## Determination of the pressure that gives Na2MgC2O6 (R-3) the required lattice parameter c

This section describes a search for the pressure that brings the lattice parameter c of Na2MgC2O6 (R-3) to 16.482 Å, within 0.070 Å. All runs use PBE in the unnamed code. Calculations are available only at the following settings: 0, 2.5, 5 and 7.5 GPa.

The first run, at 0 GPa, gives 16.666 Å.
The present value is too high. As pressure usually shortens the lattice parameters, the appropriate next setting is 5 GPa. The calculation at this setting gives 16.057 Å.
The straight line through the two latest results crosses the target at about 1.5 GPa. Accordingly, the next run is made at 2.5 GPa, the closest available setting. It gives 16.328 Å.
For the neighbouring settings 0 GPa and 2.5 GPa, the calculated values enclose the target of 16.482 Å. Neither is within the tolerance, so the search closes without a result. The closest value, 16.328 Å, belongs to 2.5 GPa, and a linear estimate places the target near 1.4 GPa.